# Finding a crystal with a given mean nearest-neighbour distance among crystals of space group P-62m

r2SCAN calculations in the unnamed code are run on 15 crystals of space group P-62m, one at a time, until one shows a mean nearest-neighbour distance of 1.307 Å within 0.040 Å. The table lists the known mean atomic mass of every candidate.

| candidate | mean atomic mass (u) |
|---|---|
| Ca2H3NO6 | 16 |
| Ba2H3S6N | 40 |
| CoRu2 | 87 |
| HfRuSi | 103 |
| Pd2Si | 80 |
| Ti3Ta3SiGe2 | 96 |
| Ti3W3SiGe2 | 96 |
| Lu8Te | 170 |
| Ca3Ag3SbP2 | 70 |
| Ta6As5P | 124 |
| LuInPd | 132 |
| Ni2Si | 48 |
| TaAs | 128 |
| Pt2Si | 139 |
| HfTiTe2 | 120 |

The choice follows a trend from earlier results for crystals of space group P-62m: where the mean atomic mass is higher, the mean nearest-neighbour distance is mostly larger as well.

For Ti3Ta3SiGe2, the first candidate, the calculated mean nearest-neighbour distance is 2.588 Å. The last result is above the target, so Ca2H3NO6 follows, whose mean atomic mass of 16 u is lower. It yields 1.312 Å. This crystal is the one that was looked for, so the search ends after two runs.